Exercise: at which biaxial strain in the (100) plane does the strain normal to the plane of TiVO4 (Cmmm) reach −1.0 %, within 0.1 %? We answer this with PET-OMat-S calculations in UPET. Consider only -2.4, -1.2, +1.2 and +2.4 %, since runs at any other setting are not possible here.

The first run, at +1.2 %, gives −0.5 %. With the value too high, the next setting is chosen on the side indicated by the fact that a crystal that is stretched in a plane usually gets thinner across it. This is +2.4 %, and the result is −1.0 %. The result is within the tolerance of the target value, so no further run is needed. The search took two runs.